The task is to find the pressure at which the density of VMoS5 (I4mm) reaches 2.84 g/cm³, within 0.02 g/cm³. Calculations with PBE in VASP answer this. Calculations are available only at 0, 2, 4 and 8 GPa.

The search starts at 4 GPa. The result is 2.57 g/cm³.

A result that is too low calls for a change of setting. The change is chosen because pressure raises the density. 8 GPa is taken next. It yields 2.84 g/cm³. The tolerance is met. The search took two runs in total.